Dependence of the minimum direct gap of GaP (R-3m) on pressure

The question is at which pressure the minimum direct gap of GaP (R-3m) comes to 1.25 eV to within 0.01 eV. It is answered by calculations with PBEsol in CP2K. Only the settings 0, 4, 8 and 12 GPa are available for the calculations.

Starting at 0 GPa, the calculation yields 1.04 eV. Since the result at the extreme setting was already too low, the search continues on the one remaining side with 4 GPa, which gives 1.15 eV. A straight line through the last two runs reaches the target at about 7.6 GPa. The nearest available setting is 8 GPa, which gives 1.25 eV. The value is within the tolerance, which ends the search after three runs.

All calculations performed are summarised in the following table, in chronological order.

```
pressure (GPa)  minimum direct gap (eV)
0                                  1.04
4                                  1.15
8                                  1.25
```